**Screening films that contain sulfur for a chosen value of the work function**

The task is to find, among 10 films that contain sulfur, a crystal whose work function is 5.333 eV to within 0.070 eV. Candidates are computed one by one with PBEsol in Quantum ESPRESSO 7.5.

The following table collects the mean nearest-neighbour distance of the candidates, as found in earlier calculations.

| candidate | crystal structure | film | mean nearest-neighbour distance (Å) |
|---|---|---|---|
| Pb3SeS2(001) | Immm | 6.3 Å | 2.92 |
| NiS(11-20) | R3m | 9.4 Å | 2.18 |
| Cr2SO3(100) | – | 9 Å, S at the surface | 1.89 |
| Ti3S4(0001) | P6_3/m | 8.4 Å | 2.35 |
| PdS(11-20) | NiAs type | 10.8 Å | 2.44 |
| TiVS2(010) | Pmc2_1 | 17.4 Å | 2.33 |
| NbPS(001) | Immm | 17.8 Å | 2.44 |
| Hf2S(10-10) | P6_3/mmc | 8.7 Å | 2.54 |
| V3S4(0001) | P6_3/m | 6.4 Å | 2.23 |
| GaInS3(001) | C2/m | 21.0 Å | 2.34 |

We choose with a rule drawn from earlier results for films that contain sulfur: a larger mean nearest-neighbour distance mostly means a smaller work function.

Our first choice is Pb3SeS2(001). Its work function is 4.250 eV. That is too low, so next we take a crystal with a smaller mean nearest-neighbour distance: Hf2S(10-10), whose mean nearest-neighbour distance is 2.54 Å. It gives 3.970 eV. Contrary to the rule of thumb, Hf2S(10-10) takes us further from the target. The mean nearest-neighbour distance is clearly not the only factor, and the search goes on. To bring the value up, we pick NiS(11-20), whose mean nearest-neighbour distance of 2.18 Å is smaller. This yields 5.298 eV. This is the crystal we were looking for, and the search ends here.